To find a crystal with a maximum zone-centre phonon frequency without LO shift of 387.24 cm⁻¹ (within 30.00 cm⁻¹) among 15 crystals of space group F-43m, I ran PBEsol calculations in VASP 6.6.1, one candidate after another.

The mean atomic mass of every candidate is already known and is listed below.

\begin{tabular}{lr}
\hline
candidate & mean atomic mass (u) \\
\hline
MgZnAl4Te8 & 87 \\
CuAgPdBi & 122 \\
LiGaCdPt & 96 \\
Li2CdAg & 59 \\
TaRuW2 & 162 \\
MnCoRuSi & 61 \\
ZrTiO4 & 34 \\
BaCaFeH6 & 27 \\
CaZrHfPbO6 & 61 \\
TiTaW2 & 149 \\
TiAlIrW & 113 \\
Na2CdPb & 91 \\
Si7GeC8 & 23 \\
TiCu4Pt & 83 \\
BaSrHfTiO6 & 55 \\
\hline
\end{tabular}

I chose candidates with one trend in mind: in earlier results for crystals of space group F-43m, those with a higher mean atomic mass tend to have a lower maximum zone-centre phonon frequency without LO shift.

The first candidate was MgZnAl4Te8, with a maximum zone-centre phonon frequency without LO shift of 323.54 cm⁻¹. That is too low, so the next candidate had a lower mean atomic mass: TiCu4Pt, at 83 u. It gave 392.74 cm⁻¹. This crystal fits the target, so no further candidates needed checking.